# Searching among crystals of three elements for a prescribed effective hole mass

The task is to find one of 11 crystals of three elements whose effective hole mass is 1.2 mₑ, within 0.1 mₑ. The effective hole mass is obtained from calculations with r2SCAN+D3(BJ) in the unnamed code, made for a single candidate at a time. Previous calculations have already established the band gap of the candidates, and these values are listed here.

```
candidate  structure  band gap (eV)
H2C7O6           P-1           2.09
La2ReO5         P4/n           1.16
ZnSnSe2          R3m           0.82
Si7SnC8         P3m1           1.19
ZrHfSe6          P-1           0.58
AlIn3N4           Pm           0.76
MgTiO3           R3c           3.90
GaIn3S4           Pm           1.31
MgSnO2        P2_1/m           2.07
WMoO4             Cm           0.89
BSbO4       I4_1/amd           2.51
```

Among crystals of three elements, a larger band gap has mostly gone together with a larger effective hole mass in earlier results. The search makes use of this tendency.

We begin with Si7SnC8, for which the calculation gives 0.6 mₑ.

As the last result is too low, we move to MgSnO2, whose band gap is larger at 2.07 eV, and obtain 1.2 mₑ.

This meets the target 1.2 mₑ within the tolerance, and the search among the crystals concludes after two runs.